I searched 11 crystals that contain gallium for a bulk modulus of 40 GPa, allowing 6 GPa either way, calculating one candidate at a time with PBEsol in the unnamed code.

The table below lists the formation energy of each candidate, taken from earlier calculations.

```
candidate      structure  formation energy (eV/atom)
Y2Sc4AlGaN8         Cmmm                     -1.5391
AlGa4Bi5            Imm2                      0.0669
Sc2GaN3            P-6m2                     -1.3374
Ga6SbP5             P3m1                     -0.3047
Al3Ga2InP6            Cm                     -0.4420
GaInSbN              R3m                      0.1143
Sc2GaC2           I4/mmm                     -0.4268
Y3ScGa4In4N12       P3m1                     -0.5552
AlGaInN3              Cm                     -0.6476
GaAgSiSe4            I-4                     -0.4185
GaAu5P            P4/mmm                      0.0439
```

Among crystals that contain gallium, the earlier calculations mostly pair a higher formation energy with a lower bulk modulus. I applied this rule only to crystals that contain gallium when choosing the next candidate.

The first candidate was Y2Sc4AlGaN8. Its bulk modulus came out as 197 GPa. The value lies above the target, so I went on to AlGa4Bi5, whose formation energy is higher (0.0669 eV/atom). It gave 42 GPa. The value is close enough to 40 GPa, so this crystal is the one I wanted, found after two runs.